Which of 16 films that contain selenium has a minimum direct gap of 2.05 eV, within 0.07 eV? Candidates are calculated one at a time with PBEsol in GPAW. The table lists the mean nearest-neighbour distance for each candidate, taken from earlier calculations.

```
candidate         crystal structure    film  mean nearest-neighbour distance (Å)
Zn5Te4Se(100)                  Imm2   8.5 Å                                 2.51
Pb2SeS(100)                  P4/nmm   8.6 Å                                 2.78
ZnCdSeS(11-20)                 P3m1   6.1 Å                                 2.36
ZnHgTeSe(11-20)                 R3m   6.5 Å                                 2.50
Zn4Te2SeS(11-20)               P3m1  10.2 Å                                 2.43
LuAgSe2(001)             P2_12_12_1  20.1 Å                                 2.64
Pb6TeSe2S3(100)                C2/m  19.2 Å                                 2.87
ScCuSe2(110)                  I-42d   6.0 Å                                 2.38
Cd3Se2S(010)                   Imm2  19.1 Å                                 2.54
Zn2HgSe3(100)                  Imm2   4.1 Å                                 2.41
ZnHgSeS(11-20)                 P3m1   6.0 Å                                 2.38
TeSe5(100)                       C2   5.3 Å                                 2.55
Rb2CaHfSe4(010)                C2/m   8.1 Å                                 2.80
Sn3Te2Se(10-10)               P-3m1   7.6 Å                                 2.87
LiAsSe2(110)                   C2/m  10.8 Å                                 2.46
Zn5SeS4(100)                   Imm2   7.7 Å                                 2.28
```

For films that contain selenium, the minimum direct gap is mostly smaller where the mean nearest-neighbour distance is larger, according to earlier results. The next candidate is chosen on this basis.

The first candidate is ZnHgTeSe(11-20), with a minimum direct gap of 1.03 eV. Too low. A candidate with a smaller mean nearest-neighbour distance is next, ZnCdSeS(11-20) (2.36 Å), which gives 2.10 eV. This is the crystal being looked for. The search ends after two runs.